# Finding the share of Bi replaced by Sb that gives Li3Bi (I4/mmm) a chosen mean nearest-neighbour distance

For Li3Bi (I4/mmm), the aim is a mean nearest-neighbour distance of 2.8356 Å, within 0.0040 Å. The share of Bi replaced by Sb is varied, and each setting is calculated with PBEsol in the unnamed plane-wave code. Runs can be carried out at 0, 33.3, 66.7 and 100 %, and at no other setting.

A first run at 100 % gives 2.8085 Å. The opening run, at an outermost setting, returned a value below the target. All remaining candidates lie on one side of it. The search continues with 33.3 %, which gives 2.8337 Å. This result is within the tolerance. No further run is needed.